## Search over biaxial strain in the (001) plane for a set strain normal to the plane of Cu2ZnSnS4 (I-4)

The question is which biaxial strain in the (001) plane brings the strain normal to the plane of Cu2ZnSnS4 (I-4) to −0.98 %, within 0.20 %. Calculations with MACE-MPA-0 in MACE answer it. The set of possible settings is limited to -1.6, -0.8, +0.8 and +1.6 %.

The search starts at −0.8 %. The result is 1.07 %.
The value so far is too high. It is known that a crystal that is stretched in a plane usually gets thinner across it. This points to +1.6 %. The run there gave −2.15 %.
A straight line through the last two runs reaches the target near +0.73 %. The nearest available setting is +0.8 %. It gives −1.08 %.
The value falls inside the tolerance. The search took three runs in all.